Finding the biaxial strain in the (001) plane at which Mn2FeNi9 (Cmmm) reaches a target density

This section seeks the biaxial strain in the (001) plane that brings the density of Mn2FeNi9 (Cmmm) to 8.387 g/cm³, within 0.020 g/cm³. The calculations are done with MACE-MPA-0 in MACE 0.3.16. Within this work, runs are possible at -2, -1, 0, +1 and +2 % and at no other settings.

The first run, at 0 %, gives 8.470 g/cm³. It is known that stretching a crystal usually lowers its density. With the present value too high, the next run therefore uses +1 %, which yields 8.392 g/cm³. This is within the tolerance, so the search ends here.